Which of 11 crystals that contain platinum has a Grüneisen parameter of 2.27 within 0.05? Candidates are calculated one at a time with PBEsol in VASP 6.6.1. Known shear moduli of the candidates, from earlier calculations, are as follows.

```
candidate     structure  shear modulus (GPa)
MgPtSb     half-Heusler                 38.0
PtIr             P4/mmm                140.8
Rb2PtC2           P-3m1                 17.9
LuPtSi             Pnma                 71.2
Pd2PtTe6            R-3                 33.3
YScPt2Sb2         P-4m2                 56.3
Al2Pt      antifluorite                 41.8
Al4Ni3Pt          Im-3m                 67.9
PdPtAs4          P2_1/c                 76.0
ZrPtSi             Pnma                110.5
Al3Pt             Pm-3n                 48.8
```

For crystals that contain platinum, earlier results show that those with a higher shear modulus mostly have a larger Grüneisen parameter. The next candidate is chosen on this basis. Rb2PtC2 is calculated first. Its Grüneisen parameter is 1.26. The result is below the target, so the next candidate has a higher shear modulus: ZrPtSi, at 110.5 GPa. It gives 1.94. Joining the last two results by a straight line gives a shear modulus of roughly 155.4 GPa for the target. The closest candidate left is PtIr, with 140.8 GPa. It gives 2.56. Search closed without a match. The results so far and the search rule place the wanted crystal at a shear modulus between 110.5 GPa and 140.8 GPa. None of the untried candidates falls in that interval. Closest result: PtIr, at 2.56.